At what strain along [100] under uniaxial stress does Ga5InAs3P3 (Pm) have a mean nearest-neighbour distance of 2.3760 Å, within 0.0010 Å? PBEsol runs in VASP 6.6.1 are used to find out. Runs are possible only at -4.5, -3, -1.5 and 0 %.

Run one: 0 %, giving 2.3913 Å. Current value: too high. It is known that stretching a crystal usually moves its atoms apart. Accordingly, -3 % comes next and gives 2.3766 Å. Close enough to 2.3760 Å. The search stops after two runs.